**The formation energy across crystals of space group Amm2 and the search for a target value**

The question: which of 9 crystals of space group Amm2 has a formation energy of -0.59 eV/atom, within 0.10 eV/atom? The formation energy is calculated with SevenNet-0 in SevenNet, one candidate at a time. For each candidate, earlier calculations provide the mean nearest-neighbour distance. These values are collected below.

```
candidate	mean nearest-neighbour distance (Å)
KLaHf2O6	2.1974
Ta2VRu3Si3	2.4994
RbLaHf2O6	2.2060
NaLaHf2O6	2.1545
NbW4MoSi8Ge4	2.6309
HfPbO3	2.1186
Be3CuO4	1.6595
BaSr3Zr2O8	2.2098
NiCu2Sn	2.5993
```

We know something from earlier results. In crystals of space group Amm2, the formation energy is mostly higher when the mean nearest-neighbour distance is larger. The search uses this.

The search begins with RbLaHf2O6, which gives -3.31 eV/atom. Too low. The next choice is NiCu2Sn, whose mean nearest-neighbour distance is larger, at 2.5993 Å. Its result is -0.08 eV/atom. Linear estimate from the last two results: mean nearest-neighbour distance about 2.5372 Å. Closest remaining candidate Ta2VRu3Si3 (2.4994 Å) gives -0.65 eV/atom. This is the crystal we were looking for. Its result matches the target, -0.59 eV/atom.